For AuSb2 (Pa-3), we look for the pressure that brings the density to 10.109 g/cm³, within 0.040 g/cm³. Each run uses LDA in SIESTA 5.4.2. The settings we can actually compute are 0, 2, 4 and 8 GPa, and that is the full list.

Our first try is at 0 GPa, and it comes out at 9.830 g/cm³.

Right now we are too low. Here the physics helps: pressure raises the density. That points us to 2 GPa, which gives 10.039 g/cm³.

We move in the right direction, just not far enough. Next comes 4 GPa, and it gives 10.228 g/cm³.

Between 2 GPa and 4 GPa there is no other setting, and the target of 10.109 g/cm³ lies between their results. Neither is within the tolerance, so we report the closer one, 2 GPa, with 10.039 g/cm³. Linear interpolation puts the target at about 2.7 GPa.